Density of states near the Fermi level among crystals that contain copper

Which of 10 crystals that contain copper has a density of states near the Fermi level of 0.50 states/eV per atom, within 0.02 states/eV per atom? The density of states near the Fermi level is calculated for one candidate at a time, with PW91 in FLEUR MaX-R8.1. Before these calculations, the structures were relaxed with r2SCAN.

Known values of the mean atomic mass for all candidates:

```
candidate          mean atomic mass (u)
KCu4Se3 (P4/mmm)                  66.27
AlCu (P-1)                        45.26
CsCu4Se3 (P4/mmm)                 78.00
Ca2CuO3 (Immm)                    31.95
CuPbTe2 (P4/mmm)                 131.49
Al4CuRh (Cmmm)                    45.73
CuPbSe2 (P4/mmm)                 107.17
NaCu4Se3 (P4/mmm)                 64.26
Al2Cu (I4/mmm)                    39.17
CuPbS2 (P4/mmm)                   83.72
```

Earlier results for crystals that contain copper show that a higher mean atomic mass mostly goes with a higher density of states near the Fermi level. We use this to choose.

NaCu4Se3 is calculated first. Its density of states near the Fermi level is 0.37 states/eV per atom.

This is too low, so we need a higher mean atomic mass. CuPbS2 has 83.72 u. Its result is 0.57 states/eV per atom.

Draw a straight line through the last two results. It meets the target at a mean atomic mass of about 76.91 u. So we try CsCu4Se3, whose mean atomic mass is 78.00 u. It gives 0.45 states/eV per atom.

Answer: none. After three runs, the wanted mean atomic mass should fall between 78.00 u and 83.72 u. None of the remaining candidates has a mean atomic mass in that interval. The nearest result was CsCu4Se3's, at 0.45 states/eV per atom.